Using PBEsol in Quantum ESPRESSO 7.5, we search for the strain along [010] under uniaxial stress at which the mean nearest-neighbour distance of BaPbC2S2N2Cl2 (Pm) equals 1.948 Å within 0.001 Å. The settings you can choose from are -2.4, -1.6, -0.8 and 0 %, and nothing in between can be run.

Starting at -0.8 %, we obtain 1.955 Å. So far the value is too high. Since stretching a crystal usually moves its atoms apart, the next run uses -1.6 %, which gives 1.951 Å. The linear estimate from the last two runs is about -2.20 %. Of the available settings, -2.4 % is nearest. It gives 1.948 Å. This is within the tolerance, so the search ends here.